Calculations with PBEsol in the unnamed plane-wave code are carried out at several values of the uniaxial strain along z until the minimum direct gap of HfS2 (CdI2 type) lies within 0.01 eV of 1.46 eV. Only the settings -3, -2.5, -2, -1.5, -1, -0.5, 0, +0.5, +1, +1.5, +2 and +2.5 % may be used for the runs.

The search begins at +2.5 %, which gives 1.60 eV. At the extreme setting used first, the value was too high. This leaves only the settings on one side to be tried. The run at +1 % gives 1.54 eV. A straight line through the last two runs reaches the target at about -1.00 %. The nearest available setting, -1 %, gives 1.46 eV. This falls within the tolerance of the target, so the search ends.

For reference, the runs are set out below in the order in which they were made.

| strain (%) | minimum direct gap (eV) |
|---|---|
| 2.5 | 1.60 |
| 1 | 1.54 |
| -1 | 1.46 |